I want to know at which strain along [110] under uniaxial stress the maximum zone-centre phonon frequency without LO shift of HfSiO4 (F-43m) comes to 1088.65 cm⁻¹, within 0.70 cm⁻¹. To find out, I run r2SCAN calculations in the unnamed code. The settings at which I am able to carry out runs are -2.4, -1.2, 0, +1.2 and +2.4 %.

The first run, at 0 %, gives 1084.76 cm⁻¹.

This falls short of the target. To learn which way the value moves, I need a second run, and at -1.2 % I get 1088.74 cm⁻¹. With this I have reached 1088.65 cm⁻¹ within the tolerance, after two runs in all.